# Exercise: finding a target band gap among crystals of space group I-42d

Using VASP 6.6.1 with mBJ, we calculate the band gap of 10 crystals of space group I-42d, one at a time, looking for a value of 4.355 eV within 0.100 eV. The geometries come from an earlier relaxation with PBEsol. The following table gives the known mean atomic mass for each candidate.

| candidate | mean atomic mass (u) |
|---|---|
| Lu2MgS4 | 71.78 |
| AlCuTe2 | 86.43 |
| ZnSiAs2 | 60.83 |
| ZnSnP2 | 61.51 |
| AlCuS2 | 38.66 |
| ZnSnAs2 | 83.48 |
| GaCuTe2 | 97.12 |
| ZnGeAs2 | 71.96 |
| ZnSnSb2 | 106.90 |
| Si2GeN4 | 26.40 |

In earlier results for crystals of space group I-42d, crystals with a higher mean atomic mass have usually had a smaller band gap. The search makes use of this trend.

We start with AlCuS2. Its band gap is calculated to be 2.530 eV.

This is too low, so the next candidate should have a lower mean atomic mass: Si2GeN4, with 26.40 u. It gives 4.392 eV.

This crystal meets the requirement, so no further candidates need to be checked.